### Setting the biaxial strain in the (0001) plane to obtain a given mean nearest-neighbour distance for GeSn (P3m1)

Calculations with GFN1-xTB in tblite 0.8.0 locate the biaxial strain in the (0001) plane at which the mean nearest-neighbour distance of GeSn (P3m1) comes to 2.5902 Å, accepting a deviation of 0.0010 Å. We compute this quantity only at -2, -1, 0, +1 and +2 %.

A first calculation at 0 % gives 2.5769 Å.
The value so far is too low. Since stretching a crystal usually moves its atoms apart, the next run uses +1 %, which gives 2.5829 Å.
Drawing a straight line through the two latest results places the target at about +2.2 %. At the nearest setting, +2 %, we find 2.5901 Å.
The result meets the tolerance, and no further runs are needed.